At which pressure does the maximum zone-centre phonon frequency without LO shift of ScRu (CsCl type) come to 183 cm⁻¹, within 2 cm⁻¹? Calculations with MACE-MPA-0 in MACE 0.3.16 answer this. Keep in mind that calculations are possible at 0, 4, 8, 12 and 16 GPa only.

We start at 0 GPa and obtain 165 cm⁻¹.

Since the starting setting was an extreme one and its result came out too low, the search can only move in one direction. Trying 8 GPa gives 183 cm⁻¹.

This result lies within the tolerance, and the search ends here.